### Screening of crystals that contain indium by Young's modulus

This section looks for a Young's modulus of 57.37 GPa, to within 10.00 GPa, among 12 crystals that contain indium. The Young's modulus of each candidate is computed separately with PBEsol in the unnamed plane-wave code. The following table gives each candidate with its formation energy, taken from earlier calculations.

| candidate | formation energy (eV/atom) |
|---|---|
| In2Ir (antifluorite) | -0.14 |
| In4Se5S (P1) | -0.50 |
| ScInN2 (P4/nmm) | -0.92 |
| GaIn2As3 (P3m1) | -0.21 |
| Al2InFe3Co6 (Immm) | -0.20 |
| Sc4InN5 (Immm) | -1.59 |
| InCuAu2 (I4/mmm) | -0.10 |
| In6Sb3As2P (P3m1) | -0.10 |
| TaInO4 (P2/c) | -2.41 |
| Sc3In2N5 (Immm) | -1.14 |
| In6AsP5 (P3m1) | -0.20 |
| Sc2AlIn2N5 (R-3m) | -0.95 |

Earlier results for crystals that contain indium show that those with a higher formation energy mostly have a lower Young's modulus. This trend guides the choice of candidates. For the first candidate, GaIn2As3, the Young's modulus comes out as 76.42 GPa. The value is too high, so we turn to InCuAu2, whose formation energy is higher at -0.10 eV/atom. Its result is 55.38 GPa. This result lies within the tolerance, so this crystal is the one looked for.